Which of 10 crystals that contain oxygen has an effective electron mass of 0.31 mₑ, within 0.02 mₑ? The effective electron mass is calculated for one candidate at a time with TPSS in VASP 6.6.1. Values of the minimum direct gap, known from earlier calculations, are listed for all candidates below.

```
candidate                  minimum direct gap (eV)
Sr2TiPbO6 (P4/mmm)                           1.020
BaSrHfTiO6 (F-43m)                           2.553
HfPbO3 (cubic perovskite)                    2.466
SiO2 (P6_222)                                6.143
AlGaO3 (R3m)                                 2.694
In4CO4 (Cmc2_1)                              1.133
MgZn3O4 (I-42m)                              1.345
ZnSO4 (I-4)                                  5.304
CaZrO3 (cubic perovskite)                    3.811
BaCaZrTiO6 (F-43m)                           2.490
```

Previous calculations on crystals that contain oxygen show that a larger effective electron mass is mostly found together with a larger minimum direct gap. The next candidate is chosen with this in mind.

Calculation begins with SiO2, which gives 0.52 mₑ.

Being too high, the last result points to a smaller minimum direct gap. CaZrO3, with 3.811 eV, is calculated next and gives 0.52 mₑ.

The last value being too high, HfPbO3 follows, with a smaller minimum direct gap of 2.466 eV. It returns 0.26 mₑ.

The straight line through the two most recent results reaches the target near a minimum direct gap of 2.725 eV. AlGaO3, with 2.694 eV, is the closest candidate left. Its result is 0.31 mₑ.

This is the crystal that was sought, and the search ends here.